Tuning the minimum direct gap of MgZn2O3 (R3) by adjusting the pressure

Our target is a minimum direct gap of 1.62 eV for MgZn2O3 (R3), within 0.01 eV, and the setting to vary is the pressure. Each run is a PBEsol calculation in VASP 6.6.1. Any answer has to come from a short list, since runs are available at 0, 5, 10 and 15 GPa and nowhere in between.

We begin at 0 GPa, which yields 1.42 eV. The search began at an extreme setting, and the result came out too low. That leaves settings on one side only. Trying 5 GPa next gives 1.50 eV. We are heading the right way but have not gone far enough, so 10 GPa comes next. It gives 1.57 eV. Drawing a straight line through the two most recent results puts the target near 13.6 GPa. We run at 15 GPa, the closest setting on offer, and get 1.64 eV. The search ends without a match. The target of 1.62 eV lies between the results for 10 GPa and 15 GPa, which are neighbouring settings, but neither comes within the tolerance. The closer of the two is 15 GPa, at 1.64 eV, and a straight line between the two results would reach the target at about 13.6 GPa.